This entry searches for the biaxial strain in the (001) plane at which the density of RbI (CsCl type) is 3.93 g/cm³, allowing 0.01 g/cm³. r2SCAN calculations in GPAW 26.7.0 supply the values. The calculations can be set up at -2, -1, 0, +1 and +2 %, and at no other settings.

The run at 0 % comes out at 4.06 g/cm³. The value so far is too high. Since stretching a crystal usually lowers its density, the next run moves to +2 %, which gives 3.93 g/cm³. The run at +2 %, with 3.93 g/cm³, meets the target. Two runs were needed.